The aim is to find the strain along [001] under uniaxial stress that brings the band gap of ZrHfO4 (P-4m2) to 6.198 eV within 0.005 eV. We calculate this with B3LYP in VASP. The structures come from a prior relaxation with PBE. We compute this quantity only at -1.5, -1, -0.5 and 0 %.

We start at −1 % and obtain 6.143 eV. Being too low, this result needs a second run to indicate the direction. At −0.5 %, we obtain 6.187 eV. The last step goes the right way but not far enough, so we continue to 0 %, which gives 6.201 eV. With this value inside the tolerance around the target of 6.198 eV, the search concludes.